The task is to find, among 8 films with (11-20) faces that contain germanium, one with an ionisation energy of 5.32 eV within 0.05 eV. Candidates are calculated one by one with PBE0@PBE in GPAW 26.7.0. Relaxation of the crystal structures was done first, with PBE. The following table lists the band gap for every candidate, taken from earlier calculations.

| candidate | crystal structure | film | band gap (eV) |
|---|---|---|---|
| Ge2PbTe3(11-20) | – | 13 Å, Pb at the surface | 1.5 |
| CdGe2Te3(11-20) | – | 13 Å, Cd at the surface | 1.5 |
| GeTe(11-20) | R3m | 6.3 Å | 1.7 |
| SiGe(11-20) | wurtzite | 9.9 Å, H-capped | 2.6 |
| CsGeBr3(11-20) | R3m | 12.0 Å | 3.7 |
| Si3Ge(11-20) | P3m1 | 7.8 Å, H-capped | 3.0 |
| Sr3Ge2PbCl12(11-20) | – | 8 Å, Ge at the surface | 5.3 |
| Si5Ge(11-20) | P3m1 | 7.8 Å, H-capped | 2.5 |

The search is guided by a trend seen in earlier results for films with (11-20) faces that contain germanium: where the band gap is larger, the ionisation energy is mostly higher as well.

The calculation for Si3Ge(11-20) comes first and yields 5.54 eV.

The value is too high. With a smaller band gap of 2.6 eV, SiGe(11-20) is next and gives 5.29 eV.

This crystal meets the target of 5.32 eV within the tolerance and is the one that was looked for.